# Finding the pressure at which HfMoCN (P-6) reaches a chosen mean nearest-neighbour distance

For HfMoCN (P-6), the question is what pressure gives a mean nearest-neighbour distance of 2.082 Å, within 0.001 Å. Runs at different settings were calculated in VASP 6.6.1 with r2SCAN. No settings other than 0, 4, 8 and 12 GPa can be used in the calculations.

A first run is made at 0 GPa, and it gives 2.097 Å. Because pressure usually brings the atoms closer together, and the value at this point is too high, it makes sense to move to 4 GPa. This run gave 2.089 Å. Following a straight line through the last two points, the target should be reached at about 7.5 GPa. At 8 GPa, the closest setting available, the result is 2.082 Å. This is within the tolerance of the target, so the search ends here.

For reference, the runs described so far are summarised below in the order in which they were done.

<table>
<tr><th>pressure (GPa)</th><th>mean nearest-neighbour distance (Å)</th></tr>
<tr><td>0</td><td>2.097</td></tr>
<tr><td>4</td><td>2.089</td></tr>
<tr><td>8</td><td>2.082</td></tr>
</table>